What strain along [0001] under uniaxial stress gives LiNbO2 (P6_3/mmc) a density of 5.875 g/cm³, within 0.009 g/cm³? PBEsol calculations in VASP provide the answer. Calculations are available only at -3.6, -2.4, -1.2 and 0 %.

At 0 %, the first run gives 5.822 g/cm³. −2.4 % comes next and gives 5.940 g/cm³. It was chosen because the value so far is too low and stretching a crystal usually lowers its density. A linear estimate from the last two runs puts the target near −1.1 %. The closest available setting is −1.2 %, which gives 5.881 g/cm³. The search therefore ends, since the result is within the tolerance.